Finding the pressure at which Zn3SeS2 (P6_3mc) reaches a target maximum zone-centre phonon frequency without LO shift

Using VASP with PBEsol, the search determines the pressure at which the maximum zone-centre phonon frequency without LO shift of Zn3SeS2 (P6_3mc) equals 350.9 cm⁻¹, within a tolerance of 2.0 cm⁻¹. No runs can be made between the listed settings, which are 0, 2, 4, 6 and 8 GPa.

The search begins at 6 GPa, where the calculation gives 367.8 cm⁻¹. As the result is too high and the direction of change is not yet known, the workflow tries 4 GPa next and obtains 357.6 cm⁻¹.

Drawing a straight line through the two most recent results puts the target near 2.7 GPa, so the next run uses the closest available setting, 2 GPa, and obtains 346.9 cm⁻¹. Between 2 GPa and 4 GPa, two neighbouring settings, the result crosses the target of 350.9 cm⁻¹, although neither run lands within the tolerance. The workflow reports 2 GPa as the closest, with 346.9 cm⁻¹, and notes that interpolating linearly between the two results gives about 2.7 GPa.